The band gap of LiYO2 (P2_1/c) was to be brought to 4.79 eV, within 0.01 eV, by choosing the strain along [010] under uniaxial stress. Each run used r2SCAN in VASP 6.6.1. Structure relaxation had been done earlier with PBEsol. Runs were possible only at -3.6, -2.4, -1.2 and 0 %.

The first run, at 0 %, gave 4.91 eV. An initial value above the target, obtained at the limit of the range, left settings on only one side to try. Next was -1.2 %: 4.87 eV.

A linear estimate from the last two runs put the target near -3.6 %. The run at -3.6 %, the closest setting available, gave 4.79 eV. That met the target of 4.79 eV within the tolerance, which closed the search.